Among 8 crystals of space group P4bm, one with a minimum direct gap of 3.932 eV (tolerance 0.040 eV) is wanted. Candidates are calculated singly with PBE in Quantum ESPRESSO. The mean atomic mass of each candidate is already known:

| candidate | mean atomic mass (u) |
|---|---|
| Ba2HfSi2O8 | 49.0 |
| Sr2ZrSi2O8 | 34.7 |
| Sr2HfSi2O8 | 41.4 |
| Sr2TiSi2O8 | 31.3 |
| Ba2TiSi2O8 | 39.0 |
| Sr2Si2GeO8 | 33.2 |
| Ba2ZrSi2O8 | 42.3 |
| Y3Si6N11 | 29.5 |

Previous results for crystals of space group P4bm show mean atomic mass and minimum direct gap rising together in most cases, with a higher mean atomic mass usually paired with a larger minimum direct gap. This guides the selection.

The search begins with Sr2Si2GeO8, whose minimum direct gap is 3.506 eV. The value falls short. Ba2TiSi2O8, with a higher mean atomic mass of 39.0 u, is tried next and gives 3.920 eV. It is the crystal that was looked for, found after two runs.